Choice of a crystal with a prescribed minimum direct gap from crystals of space group Cm

The question here is which of 10 crystals of space group Cm has a minimum direct gap of 2.59 eV, within 0.07 eV. I calculated the minimum direct gap for one candidate at a time with LDA in GPAW. Before these calculations, I relaxed the crystal structures with rev-vdW-DF2. The candidates and their known mean atomic masses are as follows.

```
candidate   mean atomic mass (u)
AlB4N5                        14
AlB3P2N2                      19
AlB4PN4                       16
Al2B3PN4                      17
Mo2Te3S                      101
GeSb2Te3Se                   111
B3PN2                         15
ZnSnO2                        54
W2SeS3                        90
Hf2Se3S                      104
```

In earlier results for crystals of space group Cm, those with a higher mean atomic mass mostly had a smaller minimum direct gap. I relied on this when choosing the next candidate. A first calculation for Al2B3PN4 gave 1.12 eV. As the result was below the target, the next candidate needed a lower mean atomic mass. AlB4N5, with 14 u, gave 2.62 eV. With this result inside the tolerance, this crystal is the one sought, found after two runs.